# Adjusting biaxial strain in the (0001) plane to bring Cd2AsCl (P3m1) to a target density

Aim of these runs: find the biaxial strain in the (0001) plane at which the density of Cd2AsCl (P3m1) comes to 4.40 g/cm³ within 0.01 g/cm³. Method: PBE, program: VASP 6.6.1. I can only run the calculations at -1, 0, +1 and +2 %.

I start at 0 %, which gives 4.49 g/cm³. The value so far is too high. Since stretching a crystal usually lowers its density, I moved to +1 %, which gives 4.44 g/cm³. The linear estimate from the last two runs is about +1.8 %. Nearest setting available: +2 %. Result: 4.40 g/cm³. That is within the tolerance, so I stop here after three runs.